## Matching a set band gap: survey of crystals that contain indium

We require a crystal, from 12 crystals that contain indium, whose band gap is 0.70 eV (tolerance 0.09 eV). Each candidate is calculated in turn with GPAW 26.7.0 at the RPBE level. Relaxed structures from PBEsol served as the starting point for these calculations. For guidance, the mean atomic mass of each candidate, already known, is tabulated below.

\begin{tabular}{lr}
\hline
candidate & mean atomic mass (u) \\
\hline
GaInSbAs (R3m) & 95.3 \\
In2SeS (Pmn2\_1) & 85.2 \\
ScGa2InO6 (R3) & 39.5 \\
Ga2In4Sb2AsP3 (Cm) & 84.2 \\
GaInP2 (P3m1) & 61.6 \\
InAu2 (P6\_3/mmc) & 169.6 \\
AlGaIn2Sb4 (P-42m) & 101.7 \\
InAlSb2 (P-4m2) & 96.3 \\
AlGaIn2O6 (P-6m2) & 42.2 \\
AlIn2Bi3 (P3m1) & 147.3 \\
InFe3C (Pm-3m) & 58.9 \\
YAlInN3 (P2\_1) & 45.5 \\
\hline
\end{tabular}

Among crystals that contain indium, a higher mean atomic mass has generally gone with a smaller band gap in earlier results, and the search is steered accordingly.

First candidate: YAlInN3, giving a band gap of 2.14 eV. Being too high, this points towards a higher mean atomic mass. The candidate AlGaIn2Sb4, with a mean atomic mass of 101.7 u, gives 0.21 eV. The last two results, joined by a straight line, point to a mean atomic mass of about 87.4 u. In2SeS, with 85.2 u, is the closest remaining candidate and gives 0.65 eV. This crystal meets the requirement, and no further candidates need checking.